Here we want to know what share of O replaced by P brings the lattice parameter c of AlGaO3 (Cm) to 5.485 Å, within a tolerance of 0.010 Å. Each step is a calculation with PBEsol using VASP 6.6.1. In this tutorial, the only settings we can run are 0, 5.56, 8.33 and 16.67 %.

Starting at 8.33 %, the result is 5.703 Å. Too high so far. One run is not enough to tell the direction, so the next calculation is at 0 %, giving 5.723 Å.

This step went in the wrong direction. Turning around, we run at 16.67 % and get 5.484 Å. Since this lies within the tolerance, no further runs are needed. For a finer answer, interpolation between the runs puts exactly 5.485 Å at roughly 16.63 %.